# Searching crystals that contain tungsten for a crystal with a chosen minimum direct gap

Among 10 crystals that contain tungsten, the search looks for one whose minimum direct gap comes to 1.032 eV, give or take 0.020 eV, calculating candidates one by one with PBEsol in CP2K 2026.2. The structures themselves were not optimized in this step but had already been relaxed with PBE+D3(BJ). The following table gives the known mean atomic mass for every candidate.

```
candidate        mean atomic mass (u)
WMoSe4 (Pmma)                      99
WMoSe2S2 (P3m1)                    84
W2Mo2Se7S (Cm)                     95
W3MoS8 (Imm2)                      75
WS2 (P6_3/mmc)                     83
WMoTe2S2 (Cm)                     100
WTeSe (P-6m2)                     130
WTeSe (R3m)                       130
WSeS (P-6m2)                       98
WMoSe4 (Pmmn)                      99
```

Past results for crystals that contain tungsten suggest that a higher mean atomic mass mostly comes with a smaller minimum direct gap. The search leans on that tendency when picking candidates.

1. First in line is W3MoS8, with a calculated minimum direct gap of 1.495 eV.
2. Since the value is above the target, the search moves to a crystal with a higher mean atomic mass, namely WMoSe4 (Pmma) (99 u), which gives 1.040 eV.

This time the result is 1.040 eV, so WMoSe4 (Pmma) meets the target after two runs.